# Finding the biaxial strain in its plane that gives a target band gap for Bi2Te2Se (single layer)

Calculations with LDA+SOC in FLEUR MaX-R8.1 were used to find the biaxial strain in its plane at which the band gap of Bi2Te2Se (single layer) is 0.394 eV, within 0.006 eV. Geometries come from an earlier relaxation with PBEsol. Only -2, -1, 0, +1 and +2 % can be run, and nothing in between.

The initial calculation at -1 % gives 0.362 eV. Too low. With a single point the direction is unknown, so a second run at 0 %: 0.339 eV. From a linear estimate the target lies at about -2.4 %, so next is -2 %, the closest available. It gives 0.397 eV. That is within the tolerance of the target, so the search stops here after three runs.